## Tuning the ionisation energy of GeO2 (rutile) by thickness of a film with (100) faces

The question for GeO2 (rutile) is which thickness of a film with (100) faces puts its ionisation energy at 8.76 eV, allowing 0.02 eV either way. We find out with LDA calculations in GPAW 26.7.0. All structures used here had first been relaxed with r2SCAN. The settings available for the runs were 4.4, 6.6, 8.9 and 11.1 Å, and no others.

The first run, at 8.9 Å, gives 8.65 eV.

The value is below the target. With only one run we cannot tell which direction helps, so we try 11.1 Å as well, which gives 8.58 eV.

Wrong direction, so we switch to 6.6 Å on the other side and get 8.75 eV.

The result is within the tolerance, so the search is complete after three runs in total.